A search was made for the biaxial strain in the (100) plane that brought the density of Li2TeO3 (Cc) to 4.522 g/cm³, within 0.005 g/cm³, using calculations with LDA in VASP. The calculations were restricted to -1, -0.5, 0, +0.5 and +1 %, and no other settings were available.

The first run, at 0 %, gave 4.471 g/cm³. The current value was too low, and because stretching a crystal usually lowers its density, the search turned to the side this implied. At -1 % the result was 4.522 g/cm³. This value satisfied the tolerance set for the target, and the search finished after two runs in total.